Finding a crystal with a chosen density among crystals that contain oxygen

Out of 13 crystals that contain oxygen, I looked for one with a density of 6.44 g/cm³, within 0.10 g/cm³. Each candidate was calculated in turn using PBEsol in Quantum ESPRESSO.

The mean atomic mass was already available for all the candidates and is listed below.

```
candidate           mean atomic mass (u)
Mg2ZnCdO4 (P4mm)                   36.30
Y2ScAlO6 (P4/mmm)                  34.57
MgZn2CdO4 (Amm2)                   41.43
NbInO2 (R-3m)                      59.93
CrAgO2 (R-3m)                      47.97
TiTeO4 (Cmmm)                      39.91
TiSnPb2O6 (Fm-3m)                  67.70
MgO (R-3m)                         20.15
Ga2SiGeO7 (Cm)                     32.01
Si3GeO8 (Pmm2)                     23.74
BaCd3O4 (Pm-3m)                    67.32
Mg2ZnHgO4 (P4/mmm)                 47.32
Sr4Sb2O (I4/mmm)                   87.14
```

The choice of candidates was guided by earlier results for crystals that contain oxygen, in which a higher mean atomic mass is mostly accompanied by a higher density.

1. I began with TiSnPb2O6, which gives 8.81 g/cm³.
2. Since the result is too high, I moved to Y2ScAlO6, whose mean atomic mass is lower at 34.57 u, and this gives 5.12 g/cm³.
3. Based on a straight line through the last two results, the mean atomic mass needed is about 46.42 u. The closest remaining candidate is Mg2ZnHgO4 (47.32 u), giving 7.03 g/cm³.
4. The last two results give a linear estimate of about 43.38 u for the mean atomic mass. Among those left, MgZn2CdO4 comes nearest at 41.43 u, and its result is 5.14 g/cm³.

The search therefore ended without a match. On the basis of the results so far and the rule guiding the search, the crystal being sought should have a mean atomic mass between 41.43 u and 47.32 u, yet none of the untried candidates falls within that range. The closest result was that of Mg2ZnHgO4, at 7.03 g/cm³.